Goal of this workflow: a density of 4.225 g/cm³ (within 0.005 g/cm³) for NaZnAs (P4/nmm), reached by adjusting the biaxial strain in the (001) plane. Each run is a SevenNet-l3i5 calculation in SevenNet 0.13.0. Calculations are possible at 0, +0.75, +1.5 and +2.25 %, and at no other settings.

Running at 0 % first, we obtain 4.325 g/cm³. Running +1.5 % next gives 4.257 g/cm³. This setting was chosen because the value was too high and stretching a crystal usually lowers its density. Going by a straight line through the two latest results, the target should be at roughly +2.21 %. So we take +2.25 %, the nearest available, and obtain 4.223 g/cm³. That is close enough to 4.225 g/cm³, and the search ends after three runs.

The table below lists every run described above, in the order they were carried out.

```
strain (%)	density (g/cm³)
0	4.325
1.5	4.257
2.25	4.223
```